This memo describes a search for the strain along [100] under uniaxial stress at which BaSn2PbO6 (P4/mmm) has a volume per atom of 14.43 Å³, with a tolerance of 0.01 Å³. The calculations use SevenNet-l3i5 in SevenNet 0.13.0. Only the following settings can be evaluated: -1, -0.5, 0, +0.5 and +1 %.

The search begins at 0 %, which gives 14.39 Å³. At this stage the result is too low. It is known that stretching a crystal usually gives it more volume. The search therefore moves to +1 %, where the value is 14.46 Å³. A linear estimate from the last two runs places the target near +0.57 %. The run is therefore made at +0.5 %, the closest available setting, and gives 14.42 Å³. This is within the tolerance of the target, and the search ends.

A summary of the runs, arranged in the order in which they were made, is given in the following table.

\begin{tabular}{lr}
\hline
strain (\%) & volume per atom (Å³) \\
\hline
0 & 14.39 \\
1 & 14.46 \\
0.5 & 14.42 \\
\hline
\end{tabular}